Wanted is the biaxial strain in the (11-20) plane at which the volume per atom of SiO2 (P6_222) comes to 13.746 Å³, give or take 0.040 Å³. The answer comes from calculations with PBEsol in VASP. Runs are possible only at -3, -1.5, 0 and +1.5 %.

The search starts at 0 %. The result is 13.834 Å³. So far the value is too high. It is known that stretching a crystal usually gives it more volume. This points to -3 % as the next setting. The result is 13.431 Å³. The target lies between the results at -3 % and 0 %. So the next run is at -1.5 %, between them. It gives 13.634 Å³. The search ends without a match. Between the neighbouring settings -1.5 % and 0 %, the results bracket 13.746 Å³. Neither is close enough. The best is 0 %, with 13.834 Å³. A straight line puts the target at about -0.7 %.